## Finding the biaxial strain in the (001) plane that gives MgCdS2 (P-4m2) a desired isotopically pure lattice thermal conductivity at 300 K

The question here is at which biaxial strain in the (001) plane the isotopically pure lattice thermal conductivity at 300 K of MgCdS2 (P-4m2) reaches 10.7 W/(m K), within 0.1 W/(m K). Calculations with PET-OMAD-S in UPET are used to answer it. Calculations are available only at the following settings: 0, +1, +2 and +3 %.

The first run, at 0 %, gives 9.9 W/(m K). The opening run was placed at the edge of the range of settings. Its result fell short of the target, which leaves only the settings on one side to explore. Moving to +1 % gives 10.3 W/(m K). Drawing a straight line through the two most recent results, the target lies at roughly +2.0 %. At the nearest setting, +2 %, the result is 10.7 W/(m K). This is close enough to 10.7 W/(m K) to end the search, which took three runs in total.

The following table gathers the runs described in this section, arranged in the order in which they were performed.

| strain (%) | lattice thermal conductivity at 300 K, single isotopes (W/(m K)) |
|---|---|
| 0 | 9.9 |
| 1 | 10.3 |
| 2 | 10.7 |